We now ask at which biaxial strain in the (10-10) plane the density of TaNb3N4 (P-6m2) reaches 10.26 g/cm³, to within 0.01 g/cm³, and we answer this with calculations using PBEsol in VASP. We should keep in mind that runs are possible only at 0, +0.5, +1 and +1.5 %.

At +1 %, the first calculation gives a value of 10.12 g/cm³. We know that stretching a crystal usually lowers its density. With the current value too low, this points us toward +0.5 %, and the run there gives 10.19 g/cm³.

A straight line through the last two runs reaches the target at about 0.00 %. The nearest available setting is 0 %, which gives 10.26 g/cm³. This meets the target of 10.26 g/cm³ within the tolerance, which brings the search to an end.